# Pressure and the mean nearest-neighbour distance of TiWO4 (Cmmm)

Using the unnamed code with r2SCAN, runs for TiWO4 (Cmmm) at different values of pressure are made until the mean nearest-neighbour distance comes within 0.001 Å of 1.965 Å. We can run at 0, 2, 4, 6 and 8 GPa, with nothing in between.

Run 1, at 0 GPa, comes out at 1.970 Å.

With the value too high and the fact that pressure usually brings the atoms closer together, 4 GPa is the next setting to run. It yields 1.959 Å.

Drawing a straight line through the two latest results puts the target at about 1.8 GPa, so 2 GPa is used as the nearest available setting. Result: 1.964 Å.

Close enough to 1.965 Å. Done after three runs.